## Search over pressure for a chosen band gap of LiInCl4 (R-3m)

The target is a band gap of 2.054 eV for LiInCl4 (R-3m), with a tolerance of 0.020 eV. The setting varied is the pressure. Each run uses PBEsol in GPAW. Calculations are available only at 0, 2, 4 and 6 GPa.

The first run is at 0 GPa. It gives 2.005 eV. A value that is too low came from the first run. That run used a setting at the end of the range. The remaining candidates all lie on one side. 2 GPa comes next. The result is 2.123 eV. The target is 2.054 eV. It lies between the results of 0 GPa and 2 GPa, which are next to each other. Neither is close enough. The best available setting is 0 GPa, giving 2.005 eV. Interpolating between the two gives about 0.8 GPa.